Among 10 crystals of three elements we look for a crystal whose band gap is 3.92 eV to within 0.20 eV. Each candidate is calculated separately with PBE+D3, using Quantum ESPRESSO 7.5.

Earlier calculations have already determined the volume per atom of each candidate. These values are listed here.

```
candidate                  volume per atom (Å³)
Mg2SiO4 (spinel)                          9.537
BiBrO (P4/nmm)                           21.411
Zn3CdTe4 (P-43m)                         29.986
ZnCd2S3 (P3m1)                           23.223
ZnPb3O4 (P4mm)                           18.538
ZnCd2Te3 (P3m1)                          32.740
BiPO4 (Cmcm)                             13.599
Zn4SeS3 (P-43m)                          20.222
BaLiF3 (cubic perovskite)                12.966
Na2AuP (Cmcm)                            21.055
```

For crystals of three elements, earlier results suggest that a larger volume per atom usually comes with a smaller band gap, so the choice follows that trend. First, ZnCd2Te3 is calculated, with a band gap of 0.68 eV. The value is too low. Moving to a smaller volume per atom, we calculate BiBrO, whose volume per atom is 21.411 Å³, and obtain 2.19 eV. The last value is too low. Choosing a smaller volume per atom leads to BiPO4, with a volume per atom of 13.599 Å³, which gives 3.81 eV. With a result this close to 3.92 eV, this crystal is the one looked for, and the search is complete.